The target was a Fermi velocity of 7.58 ×10⁵ m/s, within 0.02 ×10⁵ m/s, for WMo (Cmme), to be reached by choosing the biaxial strain in the (100) plane. The calculations were done with r2SCAN in GPAW. Runs were possible only at 0, +1, +2 and +3 %.

The search began at 0 %, which gave 7.71 ×10⁵ m/s. The value from the first run, made at the edge of the available settings, was too high. This left settings on one side only. +2 % came next and gave 7.43 ×10⁵ m/s. A linear estimate from the last two runs put the target at about +0.9 %, so the next run was at +1 %, the closest setting available. It gave 7.58 ×10⁵ m/s. Since this lay within the tolerance, the search was complete.

The table below lists all runs described above, in the order in which they were made.

| strain (%) | mean Fermi velocity (×10⁵ m/s) |
|---|---|
| 0 | 7.71 |
| 2 | 7.43 |
| 1 | 7.58 |